Problem: which of 9 films with (11-20) faces has an ionisation energy of 6.9 eV, within 0.1 eV? The ionisation energy is calculated with PBEsol in VASP, one candidate at a time. The crystal structures had been relaxed with r2SCAN beforehand. Earlier calculations give the band gap for each candidate, as listed below.

\begin{tabular}{lrrr}
\hline
candidate & crystal structure & film & band gap (eV) \\
\hline
Rb2PtC2(11-20) & P-3m1 & 5.5 Å & 0.635 \\
CsGeCl3(11-20) & R3m & 3.9 Å & 3.405 \\
B2PN(11-20) & R3m & 7.2 Å & 0.170 \\
LiTaO3(11-20) & R3c & 10.4 Å & 3.513 \\
Y2ScAlO6(11-20) & P-6m2 & 7.1 Å & 3.209 \\
BaCd2P2(11-20) & P-3m1 & 8.9 Å & 0.721 \\
MgCdSe2(11-20) & R3m & 8.6 Å & 1.945 \\
MgO(11-20) & wurtzite & 5.0 Å & 2.767 \\
ScInN2(11-20) & P3m1 & 8.9 Å & 1.202 \\
\hline
\end{tabular}

Within films with (11-20) faces, earlier results show that candidates with a larger band gap mostly have a higher ionisation energy. The next candidate is chosen accordingly. First candidate: MgO(11-20), with 5.4 eV. The last result is too low, so the next candidate has a larger band gap: CsGeCl3(11-20), with 3.405 eV. It gives 5.7 eV. Since the value is below the target, we move to a larger band gap and take LiTaO3(11-20), whose band gap is 3.513 eV. The result is 6.8 eV. This crystal meets the target 6.9 eV within the tolerance, so it is the one sought. The search ends after three runs.